**Search among crystals of space group Cmcm for a set band gap**

Which of these 12 crystals of space group Cmcm has a band gap of 1.79 eV, within 0.30 eV? We calculate the band gap one candidate at a time, using PBE0@PBE in GPAW. Before these calculations, the structures were relaxed with PBE.

Known mean atomic mass for all candidates:

| candidate | mean atomic mass (u) |
|---|---|
| CdSO4 | 35 |
| Y3NbO7 | 43 |
| Hf3N2O3 | 76 |
| Ta3N5 | 77 |
| CaMgF4 | 23 |
| NaBF4 | 18 |
| Ga2Tl2Te3S | 120 |
| TaSbO5 | 55 |
| ZnSeO4 | 35 |
| Zr3N2O3 | 44 |
| CdSn2O5 | 54 |
| Si | 28 |

Earlier results on crystals of space group Cmcm are used here. In that group, the band gap is mostly smaller where the mean atomic mass is higher. First candidate: NaBF4. Its band gap is 10.81 eV. Too high. Next is a crystal with a higher mean atomic mass: Ta3N5, at 77 u. It gives 3.03 eV. The result is above target. We move to a higher mean atomic mass and pick Ga2Tl2Te3S (120 u). Result: 1.65 eV. At 1.65 eV, Ga2Tl2Te3S is close enough to 1.79 eV. The search ends after three runs.